The question was which of 10 crystals of three elements had a band gap of 1.44 eV, within 0.09 eV. The band gap was calculated for one candidate at a time with HSE06@PBE in GPAW 26.7.0. These calculations were based on structures that had earlier been relaxed with r2SCAN+D3(BJ). The search made use of the mean atomic mass, known for every candidate, as listed in the following table.

| candidate | mean atomic mass (u) |
|---|---|
| GeSnS4 (I4_1/a) | 53.26 |
| SnSeS (Cm) | 76.58 |
| Bi3SbTe6 (Pm) | 151.43 |
| W2Se3S (P-6m2) | 106.11 |
| Ge2H2O3 (R-3) | 27.90 |
| GaB3N4 (Imm2) | 19.77 |
| AsPTe3 (C2/m) | 97.74 |
| CdSe4S (Pmn2_1) | 76.73 |
| MoTeSe (C2/m) | 100.84 |
| In4SeS3 (P-6m2) | 79.30 |

In selecting candidates, I relied on the trend found earlier for crystals of three elements: those with a higher mean atomic mass mostly showed a smaller band gap. For the first candidate, Bi3SbTe6, the calculation gave a band gap of 0.69 eV. This was too low, so a crystal with a lower mean atomic mass was tried next: W2Se3S, with a mean atomic mass of 106.11 u. It gave 1.01 eV. From the last two results, a straight line suggested a mean atomic mass of about 45.21 u. Among those left, GeSnS4 was nearest at 53.26 u, and its result was 2.05 eV. A linear estimate from the last two results put the target near a mean atomic mass of 84.26 u. The closest remaining candidate was In4SeS3 (79.30 u), which gave 1.41 eV. The calculation for In4SeS3 gave 1.41 eV, which met the target of 1.44 eV after four runs.